We searched for the biaxial strain in the (001) plane that brings the minimum optical phonon frequency of MoB (Cmcm) to 220.7 cm⁻¹ within 2.0 cm⁻¹, using r2SCAN in the unnamed code. The calculations are limited to -1.6, -0.8, 0, +0.8 and +1.6 %.

At -0.8 %, the starting value is 212.3 cm⁻¹. The value is too low. With only one point, the direction is unclear, so we try 0 %, which gives 201.7 cm⁻¹. From a straight line through the last two runs, the estimate is -1.43 %. The run at -1.6 %, nearest to it, gives 221.3 cm⁻¹. The target, 220.7 cm⁻¹, is met within tolerance, and the search ends.

The table lists every run above in order.

| strain (%) | min. optical phonon at Γ (cm⁻¹) |
|---|---|
| -0.8 | 212.3 |
| 0 | 201.7 |
| -1.6 | 221.3 |